The question is which of 11 crystals that contain zirconium reaches a band gap of 3.391 eV to within 0.100 eV. Candidates are calculated one after another with LDA in GPAW with local orbitals. Geometries were taken from a prior relaxation with r2SCAN+D3(BJ). The mean atomic mass of each candidate is already known and is listed below.

\begin{tabular}{lrr}
\hline
candidate & structure & mean atomic mass (u) \\
\hline
ZrHfCl8 & P2 & 55 \\
ZrTaSe2S2 & Pm & 82 \\
ZrHfSe3S & Cm & 90 \\
ZrSn2Se3S3 & Cm & 74 \\
Zr2TiSe6 & C2/m & 78 \\
ZrTiCl8 & P2 & 42 \\
ZrSn3S8 & C2/m & 59 \\
ZrCl4 & P2/c & 47 \\
ZrS2 & CdI2 type & 52 \\
ZrPtSe2S2 & Pm & 85 \\
ZrMoS4 & P-6m2 & 53 \\
\hline
\end{tabular}

Among crystals that contain zirconium, earlier calculations indicate that a higher mean atomic mass usually goes with a smaller band gap, and the search is guided accordingly.

The search starts with ZrPtSe2S2, which gives 0.376 eV. Too low. Moving to a lower mean atomic mass, the search takes ZrCl4, whose mean atomic mass is 47 u, and obtains 3.343 eV. ZrCl4 meets the target of 3.391 eV with 3.343 eV, after two runs.